Target: a volume per atom of 13.599 Å³ for MoSi2 (I4/mmm), within 0.050 Å³. Setting: biaxial strain in the (001) plane. Method: r2SCAN in the unnamed code. Calculations are available only at -2.4, -1.2, 0, +1.2 and +2.4 %.

A first run at 0 % yields 13.358 Å³. The value so far is too low. Since stretching a crystal usually gives it more volume, the next run uses +1.2 %. It gives 13.627 Å³. The result lies within the tolerance. The search ends after two runs.